Finding the share of K replaced by Tl that gives KCl (rock salt) the wanted volume per atom

Task: find the share of K replaced by Tl at which the volume per atom of KCl (rock salt) reaches 34.664 Å³, within 0.100 Å³. Calculations use SevenNet-l3i5 in SevenNet. The calculations cover 0, 25, 50 and 100 %. No other settings are available.

We begin at 0 % and get 32.596 Å³. Too low on the first run, which used an end setting. The remaining settings all lie on one side. Next: 50 %. Result: 34.005 Å³. Still short of the target. We continue in the same direction to 100 % and get 34.624 Å³. This is within the tolerance. The search ends after three runs.